The aim of this part was to find the share of P replaced by As at which the lattice parameter b of Al2In2SbP3 (Amm2) reached 8.462 Å, within 0.010 Å. To answer this, calculations were run with PBEsol in VASP 6.6.1. Runs were possible only at the settings 0, 33.3, 66.7 and 100 %, so the calculations were limited to these values.

I started at 33.3 %, which gave 8.314 Å.

The value was below the target. Since one run could not show the direction, a second run was made at 66.7 %, which gave 8.402 Å.

From a straight line through the two most recent runs, the target lay at about 89 %. The next run was made at 100 %, the nearest available setting, and gave 8.459 Å.

Since this lay within the tolerance, no further runs were needed, and three runs had been made in total.